# The biaxial strain in the (001) plane at which Ti2NbVO8 (Pmmm) reaches a target volume per atom

We look for the biaxial strain in the (001) plane at which the volume per atom of Ti2NbVO8 (Pmmm) reaches 11.06 Å³ within 0.01 Å³, and answer this with PET-OMat-S calculations in UPET. Calculations are possible at -1.5, -1, -0.5 and 0 % and at no intermediate or further settings.

The first run, at 0 %, gives 11.15 Å³. The value so far is too high. Since stretching a crystal usually gives it more volume, the next run moves to -0.5 %, which gives 11.06 Å³. This lies within the tolerance of the target, so the search ends.